**Pressure as a control parameter for the maximum atomic spin moment of CoCu2SnSe4 (Fmm2)**

Aim of this experiment: find the pressure that brings the maximum atomic spin moment of CoCu2SnSe4 (Fmm2) to 1.702 μB (tolerance 0.007 μB). Method: PBEsol, as implemented in GPAW 26.7.0. No settings other than 0, 1.5, 3 and 4.5 GPa can be used for a run.

Run 1 is made at 4.5 GPa. Result: 1.605 μB. We started at the edge of the range of settings, and the value obtained there falls short of the target. This leaves only one side open. The second step therefore takes 1.5 GPa, and the calculation returns 1.703 μB. Since this value is within the tolerance, we stop here, after two runs. An interpolation between the runs places the exact value of 1.702 μB at about 1.53 GPa.